We want to find the pressure at which ZrTiO4 (P-4m2) has a lattice parameter c of 5.0927 Å, give or take 0.0070 Å. To get there we run PBEsol calculations in VASP. The list of possible settings is short: 0, 2.5, 5 and 10 GPa. Nothing outside that list can be run.

We begin at 0 GPa, which gives 5.1465 Å.

Here the physics tells us where to go: pressure usually shortens the lattice parameters. Our value is too high, so we step to 2.5 GPa and get 5.1093 Å.

The direction was right, the step was too small. So we continue to 10 GPa and get 5.0196 Å.

If we draw a straight line through the last two points, it hits the target near 3.9 GPa. So we run at 5 GPa, the closest available setting, and get 5.0764 Å.

The target lies between the results for 2.5 GPa and 5 GPa, which are neighbouring settings, but neither result is within the tolerance. The closest is 5 GPa, with 5.0764 Å. A straight line between the two results reaches 5.0927 Å at about 3.8 GPa.